For GaAs (zinc blende), the aim is a mean nearest-neighbour distance of 2.451 Å, within 0.004 Å. The share of Ga replaced by Al is varied, and each setting is calculated with GFN1-xTB in tblite 0.8.0. Calculations are available only at 0, 25, 50, 75 and 100 %.

The first setting tried is 100 %. It gives 2.415 Å. The first run used an extreme setting, and its value was too low. Only settings on one side therefore remain. The next run uses 75 %. It gives 2.428 Å.

A linear estimate based on the two most recent runs gives about 31 %. The nearest setting available is 25 %, and the result there is 2.453 Å. The target of 2.451 Å is thus met within the tolerance. The search ends after three runs.